The question is which strain along [110] under uniaxial stress gives Li2SnPb (P4/mmm) a transverse strain of 0.840 %, within a tolerance of 0.100 %. Each step is a calculation with MACE-MPA-0, carried out in MACE 0.3.16. Runs are available at -3, -1.5, +1.5 and +3 % and at no other settings.

The first run, at +1.5 %, gives -0.602 %. So far the result is too low. Physics offers a guide here: a crystal that is stretched in one direction usually shrinks across it. Following that hint, the next run uses -3 % and yields 1.191 %. A straight line through the last two runs reaches the target at about -2.1 %. The nearest available setting is -1.5 %, which gives 0.592 %. Settings -3 % and -1.5 % sit next to each other in the available range, and the target of 0.840 % falls between their results. Neither is close enough to count, however. The best that can be offered is -1.5 %, which gives 0.592 %, together with a linear estimate of about -2.1 % for where the target would be reached.